We sought the biaxial strain in the (11-20) plane at which the density of Zn5CdSeS5 (P3m1) reached 4.42 g/cm³ to within 0.01 g/cm³, using Stillinger-Weber calculations in LAMMPS 22 Jul 2025. Runs were possible only at -2, -1, 0, +1 and +2 %.

The first run, at +1 %, gave 4.40 g/cm³. The value was too low. Since stretching a crystal usually lowers its density, the next run used 0 %, which gave 4.45 g/cm³. The target of 4.42 g/cm³ fell between the results of two adjacent settings, 0 % and +1 %. Neither was within the tolerance, so the search found no setting. The closest result, 4.40 g/cm³, came from +1 %. A linear estimate placed the target near +0.6 %.